For GaAlAs2 (P3m1), we search for the strain along [0001] under uniaxial stress that brings the density to 4.46 g/cm³, accepting any result within 0.01 g/cm³. All runs use GFN1-xTB in tblite. Runs are available at 0, +1.2, +2.4 and +3.6 % and at no other settings.

The first run, at 0 %, gives 4.49 g/cm³. The value obtained so far is too high. Since stretching a crystal usually lowers its density, the next run uses +1.2 %, which gives 4.46 g/cm³. The result is close enough to the target of 4.46 g/cm³, and no further runs are needed.